To find which of 13 crystals that contain scandium reaches a minimum direct gap of 2.817 eV, to within 0.200 eV, the candidates go through PBE calculations in the unnamed code one at a time.

Each candidate's mean nearest-neighbour distance has been calculated before. The values are as follows.

| candidate | structure | mean nearest-neighbour distance (Å) |
|---|---|---|
| ScAl2InCd2O8 | Pm | 2.0019 |
| La2ScAlO6 | R3 | 2.0709 |
| Sc2SiGeO7 | Cm | 1.7636 |
| Y2ScInN4 | I4/mmm | 2.3311 |
| YScSi2O7 | C2 | 1.7394 |
| KScHf2O6 | C2/m | 2.0730 |
| Ca2Sc2O5 | Ima2 | 2.0719 |
| ScIn5N6 | Pmm2 | 2.1580 |
| ScAlIn2N4 | P2/m | 2.2051 |
| Sc7GaN8 | C2/m | 2.2319 |
| ScIn3C3 | P6_3/mmc | 2.2907 |
| ScHO | Fddd | 2.0629 |
| Sc2GaInN4 | P3m1 | 2.0652 |

Earlier results for crystals that contain scandium show that those with a larger mean nearest-neighbour distance mostly have a smaller minimum direct gap. This guides the choice of the next candidate.

The search starts with Sc2GaInN4, whose minimum direct gap turns out to be 1.341 eV.

The result lies below the target. We move to a crystal with a smaller mean nearest-neighbour distance, ScAl2InCd2O8 (2.0019 Å), and get 1.659 eV.

The last two results, taken along a straight line, suggest a mean nearest-neighbour distance of about 1.7714 Å. Among the remaining candidates, Sc2SiGeO7 with 1.7636 Å lies closest. Its result is 4.520 eV.

Across three runs, the results and the guiding rule narrowed the likely mean nearest-neighbour distance of the wanted crystal to between 1.7636 Å and 2.0019 Å. Yet the list of untried candidates holds none in that range. The search therefore closes with ScAl2InCd2O8 as the closest result, at 1.659 eV.